Dependence of the ionisation energy of Al2PN (P3m1) on thickness of a film with (11-20) faces

This section determines, by r2SCAN+rVV10 calculations in the unnamed code, the thickness of a film with (11-20) faces for which the ionisation energy of Al2PN (P3m1) is 5.24 eV, within 0.02 eV. The setting can take only the values 5.2, 7, 8.7 and 10.5 Å, and no others are available for calculation.

At 5.2 Å, the first run yields 5.57 eV.

At the limit of the range the value obtained was higher than required. The search therefore moves inward to 8.7 Å, for which the calculation gives 5.23 eV.

This satisfies the tolerance. In total the search comprised two runs.